Goal: find the biaxial strain in the (11-20) plane at which AlGaIn2O6 (P-6m2) has an in-plane stress of 2.7 GPa, within 0.6 GPa. We use PBEsol calculations in VASP 6.6.1. Values are available at -2, -1, +1 and +2 %. Other settings have no entries.

The search begins at -2 %, with a result of -5.6 GPa. So far the result is too low. We know that more stretching needs more tensile stress. This points to -1 %, which gives -2.8 GPa. A straight line through the last two runs reaches the target at about +1.0 %. The nearest available setting is +1 %. It gives 2.8 GPa. The result is within the tolerance, so no further run is needed.